# Screening of crystals of space group I4_1md for a chosen mean nearest-neighbour distance

Target: a mean nearest-neighbour distance of 2.6198 Å, within 0.0300 Å. Candidates: 10 crystals of space group I4_1md. Each is calculated in turn with PBE in SIESTA 5.4.2.

The candidates and their known mean atomic masses are as follows.

| candidate | mean atomic mass (u) |
|---|---|
| TiNbCN | 42 |
| WMoN | 98 |
| NbNO | 41 |
| MoAs | 85 |
| NbP | 62 |
| TaGe | 127 |
| LaAlGe | 80 |
| NaBiSO | 70 |
| TaAlO4 | 45 |
| TaAs | 128 |

Guide for the search: earlier results for crystals of space group I4_1md. In these, the mean nearest-neighbour distance is mostly larger where the mean atomic mass is higher. Run 1: WMoN. Result: 2.1139 Å. The value lies below the target. So the next candidate should have a higher mean atomic mass. TaAs is chosen, at 128 u. Its result is 2.6317 Å. This crystal is the one sought. The search ends after two runs.